The aim is to find the pressure that brings the lattice parameter c of SrCaZr2O6 (Imm2) to 5.6159 Å with a tolerance of 0.0060 Å. Calculations are carried out at the LDA level in ABINIT. The search is restricted to the discrete settings 0, 5, 10, 15 and 20 GPa.

A first run is performed at 0 GPa and gives 5.6816 Å.

The result to date is too high. It is established that pressure usually shortens the lattice parameters, so the search continues with 5 GPa, for which a value of 5.6456 Å is obtained.

A linear estimate from the two latest runs gives approximately 9.1 GPa. Running at the nearest available setting, 10 GPa, yields 5.6153 Å.

The result agrees with 5.6159 Å to within the tolerance, so the search ends here, after three runs in total.